Calculations with SevenNet-0 in SevenNet 0.13.0 seek the biaxial strain in the (11-20) plane at which the mean nearest-neighbour distance of GaIn4Sb2P3 (R3m) equals 2.605 Å, within 0.003 Å. Runs can be made at -4.5, -3, -1.5 and 0 % only.

The first run is made at -3 %. The result is 2.566 Å. The last result was too low. In general, stretching a crystal usually moves its atoms apart. This led to 0 % as the next setting, with a result of 2.606 Å. The search ends at 0 %. The value there is 2.606 Å, which meets the target. Between the runs, an interpolation puts exactly 2.605 Å at about -0.07 %.